This section determines the pressure for which BaTe (rock salt) has a lattice parameter a of 6.758 Å, with a tolerance of 0.009 Å. The calculations were done with VASP at the PBEsol level. Only the settings 0, 1, 2 and 3 GPa can be run.

The first run, at 2 GPa, gives 6.816 Å. The current result is too high. Since pressure usually shortens the lattice parameters, the next run uses 3 GPa, on the side this indicates. It gives 6.763 Å. The deviation from the target is within the tolerance, which ends the search.